### Setting the mean nearest-neighbour distance of Cd6TeSe2S3 (P31m) through the strain along [1-100] under uniaxial stress

At which strain along [1-100] under uniaxial stress does the mean nearest-neighbour distance of Cd6TeSe2S3 (P31m) reach 2.5689 Å, within 0.0003 Å? Answered by PET-OMAD-S calculations in UPET 0.3.1. Settings other than -3, -1.5, 0, +1.5 and +3 % cannot be run.

Start at -3 %, giving 2.5595 Å. So far the value is too low. It is known that stretching a crystal usually moves its atoms apart, so the next run uses 0 % and gives 2.5680 Å. Right direction, not far enough. Next +1.5 %: 2.5689 Å. This lies within tolerance. No further runs are needed.